Using PBE in VASP, I search for the share of Ge replaced by Si at which the lattice parameter a of Ge (diamond) equals 5.6271 Å, within 0.0100 Å. The settings at which I am able to carry out runs are 0, 37.5, 62.5, 87.5 and 100 %.

The first run, at 87.5 %, gives 5.4990 Å. The value is too low. With only one run I cannot tell in which direction to move, so I try 37.5 % next and obtain 5.6336 Å. This result lies within the tolerance of the target value, so no further run is needed.